We have 10 crystals that contain gallium, and we want the one whose effective electron mass comes to 0.378 mₑ, give or take 0.010 mₑ. Each candidate gets its own PBEsol calculation in Quantum ESPRESSO. Each candidate's band gap is already known from earlier calculations, and the table collects them:

| candidate | band gap (eV) |
|---|---|
| ScAl2GaN4 (P4mm) | 0.68 |
| Na2AlGaO4 (C2/m) | 3.79 |
| Li2AlGaO4 (C2/m) | 4.76 |
| AlGaSe3 (Cm) | 0.69 |
| Ga3As2P (Cc) | 0.87 |
| YScGa2O6 (P2_1/c) | 2.30 |
| Al2Ga2B3As7 (I-4m2) | 0.56 |
| Sc6GaInN8 (C2) | 0.81 |
| ScGaIn2N4 (Pm) | 0.95 |
| YGaO3 (R3c) | 3.82 |

For crystals that contain gallium, earlier results suggest that a larger band gap mostly goes with a larger effective electron mass. That tells us which candidate to try.

Starting with YGaO3, the effective electron mass is 0.457 mₑ. The result exceeds the target. The next choice, YScGa2O6, has a smaller band gap of 2.30 eV and gives 0.380 mₑ. That matches the target of 0.378 mₑ, and we can stop after two runs.